The question here is at which pressure the lattice parameter c of HfTaMoC3 (P-3m1) reaches 15.1953 Å, within 0.0100 Å. Calculations with r2SCAN in VASP answer it. One thing to be aware of is that the setting cannot be varied freely. Runs are possible at 0, 5, 10, 15 and 20 GPa and at no other values.

I started at 5 GPa, which gives 15.4007 Å.
The current result is too high, and pressure usually shortens the lattice parameters. Putting those two together, the next setting to try was 10 GPa. It gave 15.3272 Å.
A linear estimate from the last two runs suggests 19.0 GPa. I ran the nearest available setting, 20 GPa, and got 15.1933 Å.
This result is within the tolerance, which ends the search.